Screening crystals of space group P4/mmm that contain cobalt for a target transverse speed of sound

Here we look for a crystal among 14 crystals of space group P4/mmm that contain cobalt with a transverse speed of sound of 2.874 km/s, within 0.080 km/s, calculating the transverse speed of sound with MACE-MPA-0 in MACE candidate by candidate. For each candidate, the mean nearest-neighbour distance is known from earlier calculations:

```
candidate	mean nearest-neighbour distance (Å)
AlCo2W	2.4972
Ti2AlCo	2.6777
CoPdSn4	2.7343
V13Co3	2.5474
La2Ga8Co	2.8440
TiCo2Ni	2.5416
Al5CoRu4	2.5759
InFeCo2	2.5392
Al2Co6C	2.1402
CoPtSn4	2.7289
Al2Co	2.4349
TaCo2Rh	2.6434
Co2NiRu	2.5525
AlGaFe2Co4	2.4791
```

Among crystals of space group P4/mmm that contain cobalt, a larger mean nearest-neighbour distance has mostly gone with a lower transverse speed of sound in earlier results. That is a useful guide for picking the next candidate.

1. The first crystal calculated is Al2Co6C. Its transverse speed of sound is 3.492 km/s.
2. That is too high, so the next candidate has a larger mean nearest-neighbour distance: Al2Co, with 2.4349 Å. It gives 4.221 km/s.
3. This does not follow the rule of thumb: Al2Co moves away from the target. Other factors besides the mean nearest-neighbour distance play a part, so more candidates are tried. To bring the value down, a crystal with a larger mean nearest-neighbour distance is needed. CoPdSn4, with a mean nearest-neighbour distance of 2.7343 Å, gives 1.851 km/s.
4. A linear estimate based on the last two results gives a mean nearest-neighbour distance of about 2.6051 Å. Since Al5CoRu4 is nearest among those left, at 2.5759 Å, it is calculated next and gives 3.972 km/s.
5. From a straight line through the last two points, the target corresponds to a mean nearest-neighbour distance of roughly 2.6579 Å. Among the remaining crystals, TaCo2Rh with 2.6434 Å comes closest. It gives 3.235 km/s.
6. A linear estimate from the last two results points to a mean nearest-neighbour distance of about 2.6765 Å. Ti2AlCo, at 2.6777 Å, is the nearest of those left, and its result is 2.851 km/s.

This is the crystal that was being looked for, so the search ends here.